Let's find the biaxial strain in the (0001) plane at which the volume per atom of ZrHfTeSe3 (P3m1) hits 26.473 Å³, within 0.030 Å³. We use Quantum ESPRESSO with rev-vdW-DF2 for each run. The list of possible settings is short: -0.5, 0, +0.5 and +1 %. Nothing outside that list can be run.

At +1 %, our first calculation comes out at 26.694 Å³. Here the physics tells us where to go: stretching a crystal usually gives it more volume. Our value is too high, so we step to +0.5 % and get 26.489 Å³. This result is close enough to the target of 26.473 Å³, which ends the search.